Screening films with (0001) faces that contain germanium for a chosen ionisation energy

The question is which of 8 films with (0001) faces that contain germanium has an ionisation energy of 4.8 eV. A tolerance of 0.1 eV is allowed. Each candidate is calculated one at a time with r2SCAN in VASP 6.6.1. The structures used here come from a relaxation with PBEsol. The band gaps below are taken from earlier calculations, one per candidate.

```
candidate         crystal structure                    film  band gap (eV)
Ge3N4(0001)                       –   8 Å, N at the surface            1.1
Ge15Sb2N18(0001)                  –  8 Å, Sb at the surface            0.9
Ge15P2N18(0001)                   –   8 Å, P at the surface            1.3
Ge(0001)                   P6_3/mmc         6.6 Å, H-capped            1.0
GeSn(0001)                     R-3m         7.1 Å, H-capped            0.4
MgGeO3(0001)                    R-3                   4.6 Å            4.0
Ge15As2N18(0001)                  –  8 Å, As at the surface            1.2
GeO2(0001)                   P3_221                   5.7 Å            2.6
```

We limit the rule to films with (0001) faces that contain germanium. For these, earlier results show that a larger band gap mostly means a higher ionisation energy. The next candidate is chosen accordingly.

The search begins with Ge15As2N18(0001). It gives 5.8 eV. This is too high. So a crystal with a smaller band gap comes next. That is GeSn(0001), with a band gap of 0.4 eV. It gives 4.7 eV. That is the crystal we wanted. The search took two runs.